Strain along [001] under uniaxial stress as a handle on the transverse strain of In2BSb3 (Imm2)

Let's find, for In2BSb3 (Imm2), the strain along [001] under uniaxial stress at which the transverse strain is 0.4 %, allowing 0.1 % either way. The calculations are done with PBEsol in VASP. Before guessing, remember that the setting can only be -2.4, -1.2, +1.2 and +2.4 %, because those are the runs we are able to do.

The first run, at +1.2 %, gives -0.4 %. Here is the reasoning. The value is too low, and a crystal that is stretched in one direction usually shrinks across it. Following that, we pick -2.4 % and get 0.8 %. Drawing a straight line through these two points, the target falls at roughly -1.2 %. We go to -1.2 %, the closest setting we can use, and get 0.4 %. Here the result is inside the tolerance, and the search is done after three runs.